Pressure as a control on the density of AlInFe2Cu2 (P-6m2)

The study seeks the pressure at which AlInFe2Cu2 (P-6m2) has a density of 7.73 g/cm³, within 0.03 g/cm³. We run PET-OMat-S in UPET 0.3.1 to find it. Runs are available at 0, 2.5, 5 and 10 GPa and at no other setting.

The first run, at 0 GPa, gives 7.55 g/cm³. The value so far is too low. Since pressure raises the density, the search moves to 5 GPa, which gives 7.87 g/cm³. The linear estimate from the last two runs points to about 2.8 GPa, so we run at 2.5 GPa, the closest available setting. It yields 7.72 g/cm³. The result lies within the tolerance, which ends the search after three runs.